The aim is to find the strain along [110] under uniaxial stress giving TiFePd6 (P4/mmm) a volume per atom of 14.855 Å³, accurate to 0.008 Å³. Each run is an EAM calculation in LAMMPS. The set of possible runs is fixed: -1.2, 0, +1.2 and +2.4 %.

We start at 0 %, which gives 14.837 Å³.

So far the result is too low, and we know that stretching a crystal usually gives it more volume. That points to +1.2 % as the next setting. It gives 14.875 Å³. None of the available settings is within the tolerance. The target, 14.855 Å³, falls between the results for 0 % and +1.2 %, and these two are neighbours. Of the two, 0 % is closer, with 14.837 Å³. Drawing a straight line between the two results gives about +0.6 % for the target.